## Tuning the density of GaInS2 (R3m) by share of S replaced by Te

To establish the share of S replaced by Te at which the density of GaInS2 (R3m) equaled 5.42 g/cm³ to within 0.06 g/cm³, a series of PBE+D3(BJ) calculations was run in the unnamed plane-wave code. Only the settings 0, 25, 50, 75 and 100 % were available for the calculations.

A first calculation was performed at 50 % and yielded 5.14 g/cm³. As the value lay below the target and its dependence on the setting was not yet known, a second point at 100 % was calculated. It gave 5.64 g/cm³. A linear estimate from the last two runs placed the target near 78 %. The run at 75 %, the closest available setting, yielded 5.41 g/cm³. This value fell within the tolerance, so the search was concluded after three runs.